This search looks for the strain along [11-20] under uniaxial stress giving NbRuB (P-62m) a density of 9.23 g/cm³, with a tolerance of 0.01 g/cm³. Each run is a PBE calculation in VASP 6.6.1. Runs can only be done at -3, -1.5, 0, +1.5 and +3 %. Nothing in between is available.

Starting at 0 %, the result is 9.18 g/cm³.

Because stretching a crystal usually lowers its density, and the current value is too low, -1.5 % is the setting to try next. It gives 9.23 g/cm³.

Inside the tolerance, so no further runs are needed. Two runs in all.